The task is to find, among 11 crystals of three elements, one with a volume per atom of 31.5 Å³, give or take 0.9 Å³. Each candidate is calculated in turn with MACE-MPA-0 in MACE 0.3.16. The following table lists the known mean atomic mass of each candidate:

```
candidate	structure	mean atomic mass (u)
In3SbAs2	Imm2	102.7
AlIn4N5	R-3m	55.6
SiGe2Pb3	P3m1	132.5
AlB2N3	P3m1	15.1
MgZn2O3	R3	33.8
GeSn5N8	Pm	55.6
Y6FeCu3	P-6	78.0
ZnPb3Se4	R-3m	125.4
TiVGe2	P4/mmm	61.0
Ti3CrN4	C2/m	31.5
Sr3SiS	Imma	64.6
```

The choice of candidates draws on a trend seen in crystals of three elements. There, a higher mean atomic mass mostly goes with a larger volume per atom.

The search opens with TiVGe2. Its volume per atom is 16.2 Å³.

The result falls short. We turn to a crystal with a higher mean atomic mass: ZnPb3Se4, at 125.4 u. Its result is 27.0 Å³.

The result is too low. The next pick is SiGe2Pb3, with a higher mean atomic mass of 132.5 u. It returns 31.3 Å³.

That makes this crystal the answer. It took three runs to find it.